The band gap of crystals that contain aluminium: locating a target value

Among 16 crystals that contain aluminium, one is to be found whose band gap equals 4.1 eV within a tolerance of 0.2 eV. The candidates are calculated one after another, with PW91 in Quantum ESPRESSO. The calculations were performed on structures previously relaxed with PBEsol.

The search is guided by the mean atomic mass, which is known for each candidate and given in the table below.

```
candidate           mean atomic mass (u)
Al2GaAs2P (I-4m2)                  50.75
AlBN2 (Pmc2_1)                     16.45
ZnAl2O4 (spinel)                   26.19
Al2GaAs2P (Cm)                     50.75
CaHfAl2O6 (P4/mmm)                 36.85
Al5GaN6 (C2/m)                     24.06
AlAs (wurtzite)                    50.95
AlIn3N4 (Pm)                       53.43
AlInO3 (P6_3/mmc)                  37.96
AlInAsP (R3m)                      61.92
AlCo (CsCl type)                   42.96
GaAl3As4 (Amm2)                    56.29
InAlSb2 (P3m1)                     96.33
AlGaInSb3 (P3m1)                   96.13
Al5InN6 (C2/m)                     27.81
AlTlSe2 (I4/mcm)                   97.33
```

For crystals that contain aluminium, earlier results indicate that the band gap is mostly smaller where the mean atomic mass is higher. This trend is used in choosing the next candidate.

1. AlInO3 is calculated first. The result is 2.4 eV.
2. This is too low, so a crystal with a lower mean atomic mass is taken next: Al5GaN6, whose mean atomic mass is 24.06 u. It gives 3.4 eV.
3. The value lies below the target. A candidate with a lower mean atomic mass is therefore needed, and AlBN2, with 16.45 u, is calculated, giving 4.0 eV.

The search is concluded here, as this crystal gives the required value.